# Search over share of La replaced by Y for a chosen lattice parameter b in La2TaNbO8 (C2)

For La2TaNbO8 (C2), the share of La replaced by Y giving a lattice parameter b of 11.082 Å within 0.030 Å is sought by calculation (r2SCAN, VASP 6.6.1). The calculations can be done at 0, 25, 50, 75 and 100 % and at no other settings.

First run at 25 %: 11.359 Å. The value is above the target, and the direction is not yet known. Second run at 50 % gives 11.220 Å. The last two runs, joined by a straight line, put the target near 75 %. At 75 %, the nearest setting, the result is 11.097 Å. The target was 11.082 Å, and this result is within tolerance. Done.